Among 10 crystals of space group P-4m2, one with a maximum zone-centre phonon frequency without LO shift of 674.04 cm⁻¹ (tolerance 10.00 cm⁻¹) is sought. Candidates are calculated one after the other with r2SCAN in the unnamed plane-wave code.

The table below gives the bulk modulus of the candidates, as obtained in earlier calculations.

\begin{tabular}{lr}
\hline
candidate & bulk modulus (GPa) \\
\hline
GePb2C & 58.17 \\
GaInP2 & 76.67 \\
B2PN & 231.08 \\
GaIn3Sb2As2 & 51.76 \\
InBP2 & 100.66 \\
GaBP2 & 118.47 \\
AlBP2 & 117.02 \\
Gd2O3 & 112.56 \\
SiGe3 & 78.11 \\
GaAlP2 & 89.15 \\
\hline
\end{tabular}

Since earlier results for crystals of space group P-4m2 show that a higher bulk modulus mostly goes with a higher maximum zone-centre phonon frequency without LO shift, the bulk modulus serves as a guide in this search.

The search begins with InBP2. Its calculated maximum zone-centre phonon frequency without LO shift is 644.90 cm⁻¹. That is below the target, so we choose Gd2O3, whose bulk modulus of 112.56 GPa is higher. It gives 565.95 cm⁻¹. For Gd2O3 the value moved the wrong way, which shows that the bulk modulus is not the only factor. The search continues from here. Since the value is too low, the next candidate is GaBP2, with a higher bulk modulus of 118.47 GPa. Its result is 681.58 cm⁻¹. This is the crystal that was looked for, so the search ends here.